This section seeks the strain along [1-100] under uniaxial stress for which Al2Ga3InP6 (R3) attains a volume per atom of 21.075 Å³, allowing a deviation of 0.010 Å³. The volume per atom is calculated with PBEsol using VASP 6.6.1. Runs were possible at -1, -0.5, 0, +0.5 and +1 % only, and the discussion below is confined to these settings.

Beginning at -0.5 %, the first run returns 20.963 Å³.

At +0.5 %, the calculation gives 21.072 Å³. This setting was selected because the preceding value was too low and because stretching a crystal usually gives it more volume. With this result, the target of 21.075 Å³ is met within the tolerance, and the search concludes after two runs.